Calculations with LDA in Quantum ESPRESSO, one candidate at a time, are used to find which of 11 crystals that contain indium has a formation energy of −1.378 eV/atom, allowing 0.100 eV/atom. What is known beforehand is the mean atomic mass of each crystal, listed in the table below.

| candidate | structure | mean atomic mass (u) |
|---|---|---|
| GaIn2P3 | P3m1 | 65 |
| Ti2In | I4/mmm | 70 |
| GaIn4P5 | Cm | 68 |
| InGaZnO4 | R3m | 45 |
| InCoCuAu | F-43m | 109 |
| AlGaIn2O6 | R3 | 42 |
| AlIn3 | Cu3Au type | 93 |
| YScInN3 | P3m1 | 48 |
| GaInN2 | Cm | 53 |
| YSc2In2N5 | R3m | 48 |
| ZnAlInO4 | R3m | 39 |

For crystals that contain indium, previous calculations show that those with a higher mean atomic mass usually also have a higher formation energy, and the search makes use of this trend. The calculation begins with GaIn4P5 and returns −0.243 eV/atom. That is too high, so the next candidate should have a lower mean atomic mass: ZnAlInO4, with 39 u. It gives −2.371 eV/atom. Following a straight line through the last two points leads to a mean atomic mass of about 53 u. The best match left is GaInN2, with 53 u, and the calculation returns −0.442 eV/atom. Drawing a straight line through the two latest results suggests a mean atomic mass of roughly 46 u. The nearest remaining candidate is InGaZnO4, at 45 u, which yields −1.961 eV/atom. That is too low, so the next candidate should have a higher mean atomic mass: YScInN3, with 48 u. It gives −1.446 eV/atom. This is within the tolerance of the target value, so this crystal is the answer.